The question here is at which biaxial strain in the (010) plane the maximum atomic spin moment of MnB (Cmcm) reaches 2.81 μB, within 0.01 μB. We answer it with HISS calculations in the unnamed code. The crystal structures had been relaxed with PBEsol before these calculations. The available settings are -1.6, -0.8, 0, +0.8 and +1.6 %, and no others can be run.

We start at 0 % and get 2.88 μB.

The value is too high, but one run does not show the direction. We try +1.6 % next and get 2.94 μB.

Drawing a straight line through the last two results puts the target near −1.87 %. We run the closest setting, −1.6 %, and get 2.81 μB.

The target of 2.81 μB is met within the tolerance, and the search ends here.